Screening of crystals of three elements for a target maximum zone-centre phonon frequency without LO shift

Calculations with rVV10 in the unnamed plane-wave code were run one candidate at a time to find which of 13 crystals of three elements gives a maximum zone-centre phonon frequency without LO shift of 335 cm⁻¹ within 30 cm⁻¹.

Known values of the mean atomic mass for the candidates are tabulated below.

| candidate | structure | mean atomic mass (u) |
|---|---|---|
| HfTiTe6 | Pm | 124 |
| SnSeS | P2/m | 77 |
| HfTiO6 | Pm | 40 |
| GeBiTe3 | P-31m | 133 |
| Ge2BrN | Pmn2_1 | 60 |
| HSeC2 | C2/c | 26 |
| Ga2TeSe | P-6m2 | 87 |
| PtMoSe4 | P-6m2 | 101 |
| HgGeS | P3m1 | 102 |
| MoSnTe4 | P-6m2 | 121 |
| MoTeSe | P6_3mc | 101 |
| W2MoS6 | P3m1 | 73 |
| Sc2TeSe2 | R3m | 75 |

For crystals of three elements, earlier results indicated that the maximum zone-centre phonon frequency without LO shift was mostly lower where the mean atomic mass was higher. The search made use of this.

1. Run one was done for HfTiTe6 and gave 236 cm⁻¹.
2. The value was below the target. MoSnTe4 followed, with a lower mean atomic mass of 121 u, and yielded 259 cm⁻¹.
3. To bring the value up, a lower mean atomic mass was needed. HgGeS, at 102 u, was calculated and returned 342 cm⁻¹.

This crystal fulfilled the target, 335 cm⁻¹, and the search ended after three runs.